At which biaxial strain in the (001) plane does the density of NbW3 (Cmmm) reach 16.394 g/cm³, within 0.050 g/cm³? I answer this with MACE-MPA-0 calculations in MACE. I can give results for -3, -1.5, 0, +1.5 and +3 % only, since these are the settings at which runs are possible.

Starting at +3 %, I get 15.724 g/cm³. The last result was too low. Since stretching a crystal usually lowers its density, the target lies toward 0 %, and that run gave 16.188 g/cm³. A linear estimate from the last two runs puts the target near −1.3 %, so I run at −1.5 %, the closest available setting. It gives 16.428 g/cm³. With this, the search is done. The result is within the tolerance, and it took three runs.